# A crystal with a target volume per atom among crystals of space group P-4m2

Among 13 crystals of space group P-4m2, the aim is one with a volume per atom of 10.26 Å³, within 1.00 Å³. Candidates are calculated one after another with PBEsol in VASP 6.6.1. The candidates and their known mean atomic masses are as follows.

<table>
<tr><th>candidate</th><th>mean atomic mass (u)</th></tr>
<tr><td>InAu2Sn2Sb</td><td>144.7</td></tr>
<tr><td>AlIn5As6</td><td>87.6</td></tr>
<tr><td>CsKCdSe2</td><td>88.5</td></tr>
<tr><td>MnFe2Co2Ni7</td><td>57.9</td></tr>
<tr><td>AlGa3Sb2As2</td><td>78.7</td></tr>
<tr><td>FeCo3Cu3Mo</td><td>64.9</td></tr>
<tr><td>GaBSb2</td><td>81.0</td></tr>
<tr><td>YInN2</td><td>57.9</td></tr>
<tr><td>Cs2AgBiSb2</td><td>137.7</td></tr>
<tr><td>Ba3Sr3Sn2S2</td><td>97.6</td></tr>
<tr><td>SnSiO4</td><td>35.1</td></tr>
<tr><td>MgZn2Te3</td><td>89.6</td></tr>
<tr><td>ZrSO</td><td>46.4</td></tr>
</table>

Earlier results for crystals of space group P-4m2 show that those with a higher mean atomic mass mostly have a larger volume per atom. I used this to choose the candidates. For FeCo3Cu3Mo, the first candidate, the result is 11.30 Å³. Since the value is too high, the next choice is MnFe2Co2Ni7, whose mean atomic mass is lower at 57.9 u. The result is 10.65 Å³. This crystal is the one being sought, so the search ends after two runs.